## Finding the pressure that gives Rb2S (antifluorite) a chosen minimum optical phonon frequency

At which pressure does the minimum optical phonon frequency of Rb2S (antifluorite) reach 89.51 cm⁻¹, within 1.00 cm⁻¹? This section answers the question with PBE calculations in Quantum ESPRESSO. Keep in mind that the settings are fixed in advance. Only 0, 1.5, 3 and 6 GPa can be used.

The search begins with a run at 0 GPa, which gives 80.35 cm⁻¹. The first run used a setting at one end of the range, and its value came out too low. Only settings on one side remain, so the next run uses 1.5 GPa. It gives 89.14 cm⁻¹. That is close enough to 89.51 cm⁻¹, and no further runs are needed.